Here the target is a longitudinal speed of sound of 5.57 km/s, within 0.20 km/s. There are 13 crystals of space group Cm to choose from. We work through them one at a time with PET-OMat-S in UPET.

The table shows the mean nearest-neighbour distance for every candidate, taken from earlier calculations.

| candidate | mean nearest-neighbour distance (Å) |
|---|---|
| ScGa3In2N6 | 2.03 |
| YScN2 | 2.31 |
| FeCo3Ni | 2.48 |
| MgZnCd2Se4 | 2.57 |
| MgCdSeS | 2.53 |
| AlInAuAs3 | 2.53 |
| Si5Ge3SnC3 | 2.06 |
| VW3Si7Ge | 2.60 |
| NaLiSi4N6 | 1.81 |
| Co2Ni3Cu2 | 2.46 |
| Si7GeSnC3 | 2.06 |
| Si3Ge5Sn2 | 2.47 |
| Si7Ge3C2 | 2.11 |

Earlier work on crystals of space group Cm helps here. In those crystals, the longitudinal speed of sound mostly falls as the mean nearest-neighbour distance rises. So we pick candidates accordingly.

Our first choice is MgZnCd2Se4. The calculation gives 3.84 km/s. Too low. The next candidate should have a smaller mean nearest-neighbour distance. We take YScN2 (2.31 Å), which gives 8.12 km/s. The last two results, joined by a straight line, point to a mean nearest-neighbour distance of roughly 2.46 Å. Next: Co2Ni3Cu2 (2.46 Å), result 5.63 km/s. That is the crystal we wanted. It took three runs.